Dependence of the volume per atom of SnS2 (P4_2/nmc) on share of S replaced by Te

For SnS2 (P4_2/nmc), the share of S replaced by Te that gives a volume per atom of 34.12 Å³ within 0.50 Å³ is determined with r2SCAN+D3(BJ), using the unnamed plane-wave code. No settings other than 0, 12.5, 50, 75 and 100 % can be used for runs.

The search is started at 50 %, where 30.97 Å³ is obtained.

A second run at 12.5 % is needed, because the first value is too low and one run gives no direction. It yields 27.39 Å³.

A straight-line estimate through the last two points gives about 83 %. The nearest available setting is 75 %, and it yields 34.17 Å³.

The result is close enough to 34.12 Å³, so the search is ended. In total, three runs were made.